### Looking for the biaxial strain in the (001) plane that gives Sr2TiRuO6 (I4/m) the wanted density

Looking for the biaxial strain in the (001) plane that puts the density of Sr2TiRuO6 (I4/m) at 5.504 g/cm³ to within 0.010 g/cm³, using MACE-MPA-0 calculations in MACE. The available settings are limited to -1.6, -0.8, 0, +0.8 and +1.6 %, and the answer must be sought among these.

The first run, at 0 %, gives 5.596 g/cm³.

The value so far is too high. Since stretching a crystal usually lowers its density, the next run uses +1.6 %, which gives 5.498 g/cm³.

Close enough to 5.504 g/cm³, so we're done.